I want to know at what pressure the lattice parameter c of Cs3LuBr3Cl3 (R3m) comes to 19.0045 Å, within 0.1000 Å, and I determine this from PBEsol calculations run in VASP 6.6.1. For this check, calculations are possible at 0, 0.5, 1 and 1.5 GPa only, and I cannot add intermediate settings.

At 1.5 GPa the result is 18.7467 Å. Status: the value is too low. From physics, pressure usually shortens the lattice parameters. I therefore ran 0.5 GPa next, which returned 20.6857 Å. Somewhere between 0.5 GPa and 1.5 GPa the result should pass the target. At 1 GPa, inside that range, I get 19.0110 Å. This is close enough to the target of 19.0045 Å, and the search ends after three runs.